Among 9 crystals that contain yttrium, which has a minimum direct gap of 0.493 eV? We accept a deviation of 0.090 eV. The minimum direct gap comes from LDA calculations in CP2K 2026.2, one candidate at a time. The table below shows the mean nearest-neighbour distance of each candidate, as found in earlier calculations.

| candidate | mean nearest-neighbour distance (Å) |
|---|---|
| Y2GaN3 (P3m1) | 2.08 |
| Y2AlGaN4 (Pmm2) | 2.01 |
| YSc2InN4 (I4/mmm) | 2.28 |
| YAl2InN4 (P-42m) | 1.98 |
| YAlInN3 (I4mm) | 2.08 |
| Y2GaInS6 (P-6m2) | 2.49 |
| LaYMgO4 (I4mm) | 2.05 |
| Y2O3 (R-3c) | 2.20 |
| Y2ScGaN4 (R-3m) | 2.26 |

A guide for crystals that contain yttrium: when the mean nearest-neighbour distance is larger, the minimum direct gap is mostly smaller. Earlier results show this.

The first calculation, for LaYMgO4, gives a minimum direct gap of 2.731 eV. That is too high. So we take a crystal with a larger mean nearest-neighbour distance: YSc2InN4, at 2.28 Å. It gives 0.534 eV. The target was 0.493 eV, and this crystal meets it. We stop after two runs.